### Matching a required electron affinity within a set of single layers

Here is a search problem. Which of these 14 single layers has an electron affinity of 4.909 eV to within 0.100 eV? We answer it with SIESTA 5.4.2 at the LDA level, one candidate after another.

We start from the band gap of the candidates, which earlier calculations provide:

```json
[
  {"candidate": "Zn3Si2PbCl18", "band gap (eV)": 1.245},
  {"candidate": "MnBi2Te4", "band gap (eV)": 0.497},
  {"candidate": "Ge2Bi2Se5", "band gap (eV)": 0.692},
  {"candidate": "CdCl2", "band gap (eV)": 4.217},
  {"candidate": "InSe", "band gap (eV)": 1.741},
  {"candidate": "HfS2", "band gap (eV)": 0.963},
  {"candidate": "ScGaS3", "band gap (eV)": 0.981},
  {"candidate": "MgB2H8", "band gap (eV)": 5.261},
  {"candidate": "TaWS4", "band gap (eV)": 0.000},
  {"candidate": "Hf2SnS6", "band gap (eV)": 0.875},
  {"candidate": "CuBr", "band gap (eV)": 2.030},
  {"candidate": "SnBrN", "band gap (eV)": 1.436},
  {"candidate": "PtSn2S6", "band gap (eV)": 1.360},
  {"candidate": "InTe", "band gap (eV)": 1.726}
]
```

Earlier results for single layers show that those with a larger band gap mostly have a smaller electron affinity. We use this to guide the choice.

As a first try we take InSe. The calculated electron affinity is 4.399 eV. Being below the target, the result points to a smaller band gap. For HfS2 (band gap 0.963 eV), the calculation gave 5.411 eV. Drawing a straight line through the last two points, we expect the target near a band gap of 1.349 eV. The closest candidate left is PtSn2S6, at 1.360 eV. Its result is 5.105 eV. A linear estimate from the last two results suggests a band gap of roughly 1.614 eV. We take InTe, whose band gap of 1.726 eV is nearest, and get 3.820 eV. The last two results define a straight line that meets the target at a band gap of around 1.416 eV. The nearest remaining crystal is SnBrN (1.436 eV), which gives 4.940 eV. So this crystal is the one we were looking for.